This search asks which of 10 crystals of space group R3m has a shear modulus of 14.5 GPa, within 3.0 GPa. We calculate the shear modulus with MACE-MPA-0 in MACE, one candidate at a time.

Each candidate already has a volume per atom from earlier calculations. The table collects these values.

| candidate | volume per atom (Å³) |
|---|---|
| YAsO3 | 17.95 |
| B12SbP | 9.80 |
| AlGaIn2Cd2O8 | 13.00 |
| GaIn3SbP3 | 27.32 |
| Cd2Hg2SeS3 | 27.67 |
| ZrHf2SnO8 | 11.10 |
| TaNb2AlCo8 | 12.50 |
| MnCrTe2 | 31.87 |
| CoPdRu2Si8 | 14.90 |
| AlIn4As3P2 | 27.04 |

For crystals of space group R3m, earlier results link a larger volume per atom to a lower shear modulus in most cases, and the choice of the next candidate follows this trend.

We start with MnCrTe2, whose shear modulus comes out as 9.9 GPa. The result falls short of the target. We pick Cd2Hg2SeS3, with a smaller volume per atom of 27.67 Å³, and obtain 14.3 GPa. This crystal reaches the target of 14.5 GPa within the tolerance, and the search stops.